Consider WSeS (P-6m2). Calculations with GFN1-xTB in tblite are used to find the strain along [11-20] under uniaxial stress at which its minimum direct gap equals 1.847 eV, to within 0.007 eV. The setting cannot be varied freely here, because results can be obtained at -2.25, -1.5, -0.75 and 0 % and at no other values.

At 0 %, the starting point, the result is 1.790 eV. With the first setting taken from one end of the range, the value it gives is too low, and so the search can only continue in one direction. Moving on to -1.5 %, we obtain 1.891 eV.

A straight line through the last two runs reaches the target at about -0.85 %. The nearest available setting is -0.75 %, and it gives 1.842 eV. This falls within the tolerance, and with it the search ends after three runs in all.